Which of 12 crystals of space group Cmmm has a bulk modulus of 153 GPa, within 2 GPa? We calculate bulk modulus for one candidate at a time, at the MEAM level with LAMMPS 22 Jul 2025.

Previously calculated values of the mean nearest-neighbour distance for all candidates are collected in the table that follows.

```
candidate,mean nearest-neighbour distance (Å)
Cr5Ni,2.4609
Fe7Co,2.4651
MnCo3,2.4305
Fe7Co5Ni2,2.4655
Fe4Co3Ni,2.4666
MnFe2Co3,2.4467
Li5Mg3,2.9325
CoCu3,2.5339
MnFe2Ni9,2.5037
Cu5Pt,2.5669
MnCo2Ni5,2.4863
CoNi3,2.4909
```

Within crystals of space group Cmmm, previous results link a larger mean nearest-neighbour distance mostly to a lower bulk modulus. The next candidate is chosen with this in mind. Starting with MnCo3 yields 185 GPa. A larger mean nearest-neighbour distance is needed, and MnFe2Ni9 (2.5037 Å) is calculated next, returning 183 GPa. Next is Cu5Pt, whose mean nearest-neighbour distance of 2.5669 Å is larger. Its result is 153 GPa. Matching the target of 153 GPa, this crystal is the one sought, found after three runs.